For SnSe (rock salt), the share of Sn replaced by Ca is to be found at which the longitudinal speed of sound equals 4.694 km/s to within 0.050 km/s. The question is answered by calculations with PBEsol, using SIESTA. No settings other than 0, 25, 50, 75 and 100 % were considered in the calculations.

The search is started at 100 %, where 5.112 km/s is obtained. The extreme setting used first gave too high a value. Consequently, only the settings on one side were left to be tried, and the run with 75 % followed, yielding 4.687 km/s. The target of 4.694 km/s is met at 75 %, with 4.687 km/s, after two runs. By interpolation between the runs, a value of exactly 4.694 km/s corresponds to about 75.4 %.